I want the density of Co3PdB2 (Fmm2) to come to 8.880 g/cm³, within 0.007 g/cm³, and I search for the strain along [001] under uniaxial stress that achieves this with PET-OMat-S calculations in UPET 0.3.1. You can choose among -3, -1.5, 0, +1.5 and +3 %, since these are the settings at which runs can be done.

I begin with 0 %, which yields 8.845 g/cm³. The value so far is too low. Since stretching a crystal usually lowers its density, I know which side to search on, and I try -3 % next. It gives 8.923 g/cm³. By a straight line through the two most recent points, the target lies at about -1.3 %. At -1.5 %, the closest setting I can use, I get 8.884 g/cm³. This is within the tolerance of the target, so I stop here after three runs.

Here are all of these runs in one table, in the order I carried them out.

| strain (%) | density (g/cm³) |
|---|---|
| 0 | 8.845 |
| -3 | 8.923 |
| -1.5 | 8.884 |